Which of 14 zirconium-doped crystals that contain germanium comes to a substitution energy of 0.97 eV, within 0.07 eV, was determined through successive r2SCAN calculations in the unnamed code, one candidate per run. The change in volume per atom of each candidate is known from earlier calculations and is listed in the following table.

<table>
<tr><th>candidate</th><th>crystal structure</th><th>defect</th><th>change in volume (%)</th></tr>
<tr><td>YGe3</td><td>Cmcm</td><td>Zr-doped, cell of 32 atoms</td><td>−1.685</td></tr>
<tr><td>La3ScGe3</td><td>P-6m2</td><td>Zr-doped, cell of 28 atoms</td><td>−0.195</td></tr>
<tr><td>Sc5Ge3</td><td>P6_3/mcm</td><td>Zr-doped, cell of 32 atoms</td><td>0.047</td></tr>
<tr><td>Hf4Co7Ge6</td><td>Im-3m</td><td>Zr-doped, cell of 34 atoms</td><td>0.225</td></tr>
<tr><td>LaPd2Ge2</td><td>I4/mmm</td><td>Zr-doped, cell of 25 atoms</td><td>−2.682</td></tr>
<tr><td>HfGeO4</td><td>I4_1/a</td><td>Zr-doped, cell of 24 atoms</td><td>0.368</td></tr>
<tr><td>YAuGe</td><td>P6_3mc</td><td>Zr-doped, cell of 24 atoms</td><td>−1.469</td></tr>
<tr><td>Ti4Si3Ge</td><td>Fmmm</td><td>Zr-doped, cell of 32 atoms</td><td>1.619</td></tr>
<tr><td>W3Si5Ge</td><td>Fmm2</td><td>Zr-doped, cell of 27 atoms</td><td>2.216</td></tr>
<tr><td>HfTi3Si3Ge</td><td>Pm</td><td>Zr-doped, cell of 32 atoms</td><td>1.165</td></tr>
<tr><td>Sc2Au2GeSn</td><td>P-4m2</td><td>Zr-doped, cell of 24 atoms</td><td>0.270</td></tr>
<tr><td>Nb3Ge</td><td>Pm-3n</td><td>Zr-doped, cell of 32 atoms</td><td>0.786</td></tr>
<tr><td>WSiGe</td><td>Pmmn</td><td>Zr-doped, cell of 24 atoms</td><td>2.428</td></tr>
<tr><td>Hf2Ge</td><td>I4/mcm</td><td>Zr-doped, cell of 24 atoms</td><td>0.277</td></tr>
</table>

For zirconium-doped crystals that contain germanium, earlier calculations indicate that the substitution energy is mostly lower where the change in volume per atom is larger. The search made use of this. The first candidate is Zr-doped Nb3Ge, whose substitution energy comes out as 0.18 eV. Since the value falls short of the target, the next candidate is Zr-doped YAuGe, whose change in volume per atom is smaller at −1.469 %. Its result is 1.56 eV. A linear estimate from the two latest results places the target near a change in volume per atom of −0.505 %. The nearest remaining crystal is Zr-doped La3ScGe3 (−0.195 %), which yields 1.01 eV. This crystal is therefore the one that was sought, and the search ended there.